## Finding the biaxial strain in its plane that gives WMoSe4 (single layer) the wanted maximum zone-centre phonon frequency without LO shift

This search concerns WMoSe4 (single layer). We want the biaxial strain in its plane at which its maximum zone-centre phonon frequency without LO shift is 310.80 cm⁻¹, within 0.70 cm⁻¹. All runs use MACE-MPA-0 in MACE 0.3.16. You can run the calculation at 0, +1, +2 and +4 %, but at no other setting.

At +4 %, the first run gives 301.90 cm⁻¹.
Our first run took an end setting. The value came out too low. So we can only move in one direction. We try +2 % and get 310.38 cm⁻¹.
This is close enough to 310.80 cm⁻¹. We stop after two runs.